The target is an effective hole mass of 0.426 mₑ, within 0.080 mₑ. The candidates are 12 crystals that contain sulfur. Each is calculated in turn with MS2 in GPAW. The band gap of every candidate is known from earlier calculations. It is shown below.

| candidate | structure | band gap (eV) |
|---|---|---|
| CsLi3S2 | P-3m1 | 3.11 |
| Li2YScS4 | C2/m | 2.10 |
| MgHgS2 | P-4m2 | 1.48 |
| MgIn2S4 | spinel | 2.26 |
| Cd4TeSeS2 | Cm | 0.78 |
| Ga2CS | R3m | 1.09 |
| Li2ScAsS4 | C2/m | 1.87 |
| Li2ScBiS4 | C2/m | 1.84 |
| BeCdSeS | R3m | 2.31 |
| Cs2AlGaS4 | C2 | 3.77 |
| Zn4TeSeS2 | Cm | 1.28 |
| GaCuS2 | P6_3/mmc | 0.81 |

We limit the rule to crystals that contain sulfur. For these, earlier results show that a larger band gap mostly means a larger effective hole mass. The next candidate is chosen accordingly.

First candidate: Li2ScAsS4, with an effective hole mass of 0.715 mₑ. Too high. The next candidate needs a smaller band gap. We take MgHgS2, at 1.48 eV. The result is 0.426 mₑ. This crystal fits. The search is complete after two runs.